**Finding a target formation energy among crystals of space group Amm2 that contain fluorine**

Target: a formation energy of -3.078 eV/atom, tolerance 0.090 eV/atom, among 9 crystals of space group Amm2 that contain fluorine. The calculations use PBEsol in the unnamed plane-wave code and treat one candidate at a time. Each candidate already has a calculated mean nearest-neighbour distance. The values are these:

| candidate | mean nearest-neighbour distance (Å) |
|---|---|
| Cs3Ti2CrF12 | 2.11 |
| MgZnH3F | 1.83 |
| Cs3V2CrF12 | 2.10 |
| Cs3VCr2F12 | 2.09 |
| MgHgH3F | 1.90 |
| MgCdH3F | 1.93 |
| RbAgB2F8 | 1.62 |
| Cs3Mn2CrF12 | 2.09 |
| MgCuH3F | 1.76 |

Among crystals of space group Amm2 that contain fluorine, earlier results show that a larger mean nearest-neighbour distance mostly goes with a lower formation energy. This guides the choice.

The first calculation treats MgHgH3F and yields -0.551 eV/atom. That is too high, so the next candidate has a larger mean nearest-neighbour distance: Cs3Ti2CrF12, at 2.11 Å. It gives -3.069 eV/atom. This is the crystal sought. The search takes two runs in all.